### Finding a crystal among crystals of two elements that has the wanted elastic constant C44

This entry follows a search through 10 crystals of two elements for an elastic constant C44 of 112.23 GPa, within 2.00 GPa. Each candidate is calculated in turn with RPBE+D3, using VASP. The table below lists the mean nearest-neighbour distance of each candidate, as found in earlier calculations.

```
candidate    structure  mean nearest-neighbour distance (Å)
InAs       zinc blende                               2.6709
AlAs          wurtzite                               2.4671
GaSb       zinc blende                               2.6788
InP        zinc blende                               2.5737
InN        zinc blende                               2.1882
AlP           wurtzite                               2.3709
InSb       zinc blende                               2.8609
GaBi       zinc blende                               2.7795
AlSb          wurtzite                               2.6824
AlN           wurtzite                               1.8940
```

Among crystals of two elements, a larger mean nearest-neighbour distance has mostly gone with a lower elastic constant C44 in earlier results, and the search uses that as a guide.

We start with InSb, which gives 24.55 GPa. The result is below the target, so the next candidate should have a smaller mean nearest-neighbour distance. AlN, with 1.8940 Å, comes out at 111.24 GPa. This crystal is the one we were after, and the search ends.